The aim is a mean nearest-neighbour distance of 2.1425 Å for Ta2WCN2 (Amm2), within 0.0030 Å, and the setting to vary is the thickness of a film with (010) faces. Each run is a PBEsol calculation in the unnamed code. Keep in mind that the only settings I am able to compute are 4.4, 8.8, 13.2 and 17.5 Å.

The first run, at 4.4 Å, gives 2.1070 Å.

My first run used a setting at one end of the range, and the value came out too low. That leaves settings on one side only, so I try 13.2 Å next, which gives 2.1605 Å.

Since the results at 4.4 Å and 13.2 Å bracket the target, the next run is at 8.8 Å, between them. This gives 2.1423 Å.

This is close enough to the target of 2.1425 Å, and the search ends after three runs.

Here I summarise all of the runs above, keeping the order in which I made them.

```
thickness (Å)  mean nearest-neighbour distance (Å)
4.4                                         2.1070
13.2                                        2.1605
8.8                                         2.1423
```